Here are 9 crystals that contain oxygen. We want one whose Young's modulus comes to 49.86 GPa, within 8.00 GPa. Candidates are calculated one after another with PET-OMat-S+D3(BJ) in UPET 0.3.1.

Previous work has computed the volume per atom for each candidate. The table collects these values.

\begin{tabular}{lrr}
\hline
candidate & structure & volume per atom (Å³) \\
\hline
ZnCdO2 & P3m1 & 14.274 \\
Na2SbNO6 & R32 & 14.509 \\
Ti2TaVO8 & Cm & 12.624 \\
V2WMoO10 & P-4 & 13.625 \\
LiMg6InO8 & P4/mmm & 9.792 \\
SrTiO3 & cubic perovskite & 12.011 \\
Mg3ZnO4 & R-3m & 9.497 \\
BeWO4 & F-43m & 20.519 \\
TaNb2BiO10 & P-4 & 14.203 \\
\hline
\end{tabular}

In earlier results for crystals that contain oxygen, those with a larger volume per atom mostly had a lower Young's modulus. This rule shapes which candidate comes next.

1. The first candidate is LiMg6InO8. Its Young's modulus comes out at 254.33 GPa.
2. This is above the target. A candidate with a larger volume per atom should help, and Na2SbNO6 has one, at 14.509 Å³. Its result is 26.63 GPa.
3. By a linear estimate, the target sits at a volume per atom of about 14.028 Å³. The best match left is TaNb2BiO10, whose volume per atom is 14.203 Å³. The calculation gives 70.33 GPa.
4. The result is too high. The next pick is ZnCdO2, with a larger volume per atom of 14.274 Å³. It returns 69.08 GPa.

The search ends here without a match. Judging by the results so far and the rule that guided the search, the wanted crystal should have a volume per atom between 14.274 Å³ and 14.509 Å³. None of the untried candidates falls in that range. The closest result came from ZnCdO2, with 69.08 GPa.